The aim was to find the pressure at which the mean nearest-neighbour distance of Mg (hcp) reached 3.1048 Å, within 0.0080 Å. Calculations with r2SCAN in VASP were used. Runs were possible only at 0, 2, 4 and 8 GPa.

A first calculation at 0 GPa returned 3.1567 Å.

The value so far was too high. Since pressure usually brings the atoms closer together, the next run used 4 GPa, which gave 3.0701 Å.

The last two results, joined by a straight line, pointed to about 2.4 GPa. The nearest setting was 2 GPa, which gave 3.1096 Å.

This was close enough to 3.1048 Å to end the search. In total it took three runs.